## Searching crystals that contain gallium for a target volume per atom

Target: a volume per atom of 11.17 Å³ ± 0.50 Å³, among 10 crystals that contain gallium. Each volume per atom is calculated individually with PBEsol in VASP. The mean atomic mass is available for each candidate beforehand:

| candidate | mean atomic mass (u) |
|---|---|
| Ga2S3 (R-3c) | 47.13 |
| Ga2SeS (Pmn2_1) | 62.62 |
| AlGaInBiSb4 (Ama2) | 113.44 |
| TiGaCo2 (P4/mmm) | 58.86 |
| Li2GaPTe (P4/mmm) | 48.44 |
| Mg3GaAs (Pm-3m) | 43.51 |
| AlGa4N5 (Imm2) | 37.59 |
| GaCo3SnS2 (R-3m) | 61.34 |
| Mn2GaB (Pmn2_1) | 47.60 |
| Li4Al3GaO8 (P1) | 19.15 |

For crystals that contain gallium, earlier results link a higher mean atomic mass to a larger volume per atom in most cases. This trend guides which candidate is tried next.

For Li2GaPTe, the first candidate, the calculated volume per atom is 19.59 Å³. Too high. The next candidate, AlGa4N5, has a lower mean atomic mass of 37.59 u and gives 11.18 Å³. This crystal matches the target of 11.17 Å³, and the search ends after two runs.